The task: find, among 10 sheets that contain sulfur, a crystal whose electron affinity comes within 0.1 eV of 3.4 eV. GPAW computes one candidate after the other with r2SCAN+D3(BJ). The structures come from an earlier relaxation with PBE+D3(BJ).

Earlier calculations already give the band gap of each candidate, listed below.

```
candidate,form,band gap (eV)
In2S3,"turned 180°, S over S",1.27
GaS,4 layers,2.02
InS,"parallel, S over S",1.94
Al2SeS,single layer,2.40
Sb2S3,2 layers,0.64
GeSnSe2S2,2 layers,0.45
As2S3,single layer,2.43
CaBiS2F,single layer,0.96
SnS2,"turned 180°, S over S",1.78
GeSnS4,2 layers,1.11
```

Earlier data on sheets that contain sulfur suggest that the band gap and the electron affinity move apart: a larger band gap mostly comes with a smaller electron affinity. The choice of candidates follows this.

1. Sb2S3 goes first, with an electron affinity of 5.0 eV.
2. Too high. We turn to InS, whose band gap is larger at 1.94 eV, and obtain 4.5 eV.
3. Since the value lies above the target, we choose Al2SeS for its larger band gap, 2.40 eV. Its result is 3.9 eV.
4. That is too high, so we pick a crystal with a larger band gap: As2S3, with 2.43 eV. It gives 3.4 eV.

The result meets the target of 3.4 eV, so this crystal is the answer.